### The volume per atom of Si2Ge3C (P3m1) as a function of biaxial strain in the (11-20) plane

For Si2Ge3C (P3m1), the volume per atom depends on the biaxial strain in the (11-20) plane. We look for the setting that gives 18.6 Å³, within 0.1 Å³, using PET-OMat-S in UPET 0.3.1. The available settings are limited to -1, 0, +1 and +2 %. Other settings cannot be computed.

The search begins at +2 %, and this run gives 19.1 Å³. Here the result is too high. Since stretching a crystal usually gives it more volume, we can tell where to look rather than guess. The next run uses +1 %, and it yields 18.9 Å³. The change helped, yet the target is still ahead. The next run, at 0 %, yields 18.6 Å³. The run at 0 % gives 18.6 Å³, which is close enough to 18.6 Å³. The search ends after three runs.